Among 9 crystals of two elements, we seek a density of 13.69 g/cm³, within 0.30 g/cm³. Each trial is one PET-MAD-S 1.6 calculation in UPET. The table below lists the mean atomic mass of each candidate, known in advance.

| candidate | structure | mean atomic mass (u) |
|---|---|---|
| GeO2 | Cc | 34.88 |
| Sn7C | P3m1 | 105.37 |
| InSe | NiAs type | 96.90 |
| TaMo3 | Fm-3m | 117.20 |
| TaAg | P4/nmm | 144.41 |
| SrPd | Cmcm | 97.02 |
| RbN3 | P4/mmm | 31.87 |
| SiGe4 | C2/m | 63.72 |
| YGe3 | Cmcm | 76.70 |

Guide: in earlier results for crystals of two elements, the density is mostly higher where the mean atomic mass is higher. First, TaMo3. Its density comes out as 12.03 g/cm³. The result is below the target, so we move to a higher mean atomic mass and take TaAg, at 144.41 u. Result: 13.63 g/cm³. Its value matches 13.69 g/cm³ within the tolerance, so this is the crystal looked for.